Which of 8 crystals that contain indium has an elastic constant C11 of 232.6 GPa, within 7.0 GPa? We calculate the elastic constant C11 for one candidate at a time, using optB88-vdW in VASP.

Below is the volume per atom of each candidate. These numbers are from earlier calculations.

\begin{tabular}{lr}
\hline
candidate & volume per atom (Å³) \\
\hline
Ga2InSbAs2 (P3m1) & 27.7 \\
YIn3 (Cu3Au type) & 25.0 \\
LiInAg2 (Heusler) & 18.2 \\
InMo3 (P4/mmm) & 17.2 \\
InN (rock salt) & 13.0 \\
Ta3In (P4/mmm) & 19.0 \\
InP (zinc blende) & 26.4 \\
InSb (zinc blende) & 36.2 \\
\hline
\end{tabular}

The choice was guided by earlier results for crystals that contain indium. In that group, those with a larger volume per atom mostly have a lower elastic constant C11. First we calculate YIn3. It gives 84.8 GPa. This is too low. So we pick a crystal with a smaller volume per atom: InN, with 13.0 Å³. It gives 259.7 GPa. A straight line through the last two results puts the target at a volume per atom of about 14.9 Å³. Of the crystals left, InMo3 comes closest, at 17.2 Å³. It gives 231.4 GPa. The value is close enough to 232.6 GPa. This crystal is the answer.